Calculations with PET-MAD-S 1.6 in UPET 0.3.1 are used to track down the share of Ga replaced by Al at which the longitudinal speed of sound of Ga6In2As5N3 (Pm) comes to 5.230 km/s, allowing a margin of 0.030 km/s. Runs are available at 33.3, 66.7, 83.3 and 100 % and at no other settings.

The search begins at 83.3 %, where the result is 5.658 km/s. Too high, then. With just one result there is no telling which way to turn, so the search tries 66.7 % next and obtains 5.542 km/s. A straight line through the last two runs reaches the target at about 22 %. The nearest available setting is 33.3 %, which gives 5.248 km/s. With that, the target of 5.230 km/s is met within the tolerance, and three runs turned out to be enough.

Here is the full set of runs, in the order in which they were performed.

| share replaced (%) | longitudinal speed of sound (km/s) |
|---|---|
| 83.3 | 5.658 |
| 66.7 | 5.542 |
| 33.3 | 5.248 |